Selection of crystals of space group R-3m that contain phosphorus by density

Among 14 crystals of space group R-3m that contain phosphorus, a crystal with a density of 4.44 g/cm³ within 0.20 g/cm³ is sought. The density is obtained for one candidate after another from LDA calculations in CP2K.

The mean atomic masses of the candidates are known beforehand and are tabulated below.

\begin{tabular}{lr}
\hline
candidate & mean atomic mass (u) \\
\hline
B4PN3 & 14.53 \\
MgSiP2 & 28.58 \\
Al2SbP & 51.67 \\
Co2PF & 41.96 \\
Pb6As3P & 149.89 \\
In2PN & 68.66 \\
SnP3 & 52.91 \\
Mg6As3P & 40.16 \\
Cd6As3P & 93.02 \\
P4Te3 & 72.39 \\
GaP & 50.35 \\
In2SbP & 95.59 \\
Ga4P3 & 53.12 \\
Al2PN & 24.74 \\
\hline
\end{tabular}

The selection relies on a trend seen in earlier results for crystals of space group R-3m that contain phosphorus: those with a higher mean atomic mass mostly have a higher density.

A first calculation, for Mg6As3P, gives 2.93 g/cm³. To raise the result, the next crystal has a higher mean atomic mass: In2PN, at 68.66 u. Its calculation gives 7.07 g/cm³. From a straight line through the previous two results, the target should lie at a mean atomic mass of about 50.55 u. The nearest remaining crystal, GaP at 50.35 u, gives 4.23 g/cm³. Drawing a straight line through the two most recent results gives a mean atomic mass of roughly 51.70 u. Among those left, Al2SbP (51.67 u) is nearest and yields 4.53 g/cm³. This is the crystal that was sought, and the search ends.